The task was to set the biaxial strain in the (0001) plane so that Na3P (P6_3/mmc) had a density of 1.821 g/cm³, within 0.006 g/cm³. Calculations with PBEsol in SIESTA answered it. We could run the calculations at -2, -1, 0, +1 and +2 % and at no other settings.

The first run was at +1 %. It gave 1.757 g/cm³. We had a value that was too low. The physics was clear: stretching a crystal usually lowers its density. So 0 % came next. Its result was 1.789 g/cm³. Fitting a straight line to the last two points gave about -1.0 %. At -1 %, the nearest available setting, the value was 1.821 g/cm³. That fell within the tolerance. No further run was needed.